### The minimum direct gap of InF3 (R-3c) as a function of pressure

We want to find the pressure at which the minimum direct gap of InF3 (R-3c) comes to 3.878 eV, to within 0.020 eV, and use AM05 calculations in SIESTA 5.4.2 for this purpose. It is worth keeping in mind that the runs are limited to a fixed set of settings, namely 0, 5, 10 and 15 GPa.

The search begins at 5 GPa, where the value is 3.930 eV.

Too high, then. To learn which way to go, a second run is made at 0 GPa, and it gives 3.849 eV. The settings 0 GPa and 5 GPa are neighbours in the available range, and the target of 3.878 eV lies between their results, yet neither result falls within the tolerance. The closer of the two is 0 GPa, with 3.849 eV. A straight line between the two results reaches the target at about 1.8 GPa.